Aim: a crystal among 9 crystals that contain aluminium with an elastic constant C33 of 134 GPa, within 2 GPa. Method: PBE in GPAW 26.7.0, one candidate at a time.

Known values of the formation energy, from earlier calculations, for each candidate:

| candidate | structure | formation energy (eV/atom) |
|---|---|---|
| LaAl3Ni | I4mm | -0.557 |
| SrAlCdSi2 | P3m1 | -0.137 |
| AlCuO2 | R-3m | -2.018 |
| AlGaInSb3 | P3m1 | -0.144 |
| BaAlGa | P-6m2 | -0.342 |
| Al3SbAs2 | P3m1 | -0.348 |
| Al4P2S3 | P-6m2 | -0.481 |
| AlIn2As2P | I-4m2 | -0.321 |
| AlIn4P5 | I-4 | -0.332 |

For crystals that contain aluminium, earlier results show the formation energy and the elastic constant C33 mostly moving in opposite directions: a higher formation energy, a lower elastic constant C33. I choose the candidates with this in mind. I begin with AlIn4P5 and obtain an elastic constant C33 of 94 GPa. The last value is too low. I continue with Al4P2S3, whose formation energy of -0.481 eV/atom is lower, and get 125 GPa. I estimate with a straight line through the last two results that the target lies at a formation energy of about -0.524 eV/atom. The nearest remaining candidate, LaAl3Ni (-0.557 eV/atom), gives 133 GPa. This crystal is the one I was looking for, so the search ends here.